The share of Si replaced by In required for the lattice parameter c of Si2GeSn (P3m1) to reach 6.8172 Å, within a tolerance of 0.0200 Å, is located by a series of PBEsol runs in GPAW. Runs could be performed at 0, 5.56, 12.5 and 25 % only.

The first run, at 25 %, gives 7.1272 Å. The value from the first run at an extreme setting was found to be too high, which left settings on one side only. 12.5 % was taken next and gave 6.8967 Å. A linear estimate from the last two runs places the target near 8.2 %, so the closest available setting, 5.56 %, is used next and yields 6.8037 Å. The tolerance is therefore satisfied, and the search was completed after three runs.